Calculations with PBE in VASP 6.6.1 are used to find out at which strain along [0001] under uniaxial stress the mean nearest-neighbour distance of AlGa3Sb4 (R3m) equals 2.664 Å, to within 0.002 Å. Only the settings -2, -1, 0, +1 and +2 % can be computed.

The starting point is 0 %, and the result there is 2.691 Å. The next setting follows from the fact that stretching a crystal usually moves its atoms apart. Since the value so far is too high, the run is made at −1 %, and the result is 2.679 Å. The last two results define a straight line that reaches the target at about −2.2 %. Since the closest setting available is −2 %, the next run uses it and gives 2.665 Å. The search is complete after three runs, because this value is within the tolerance.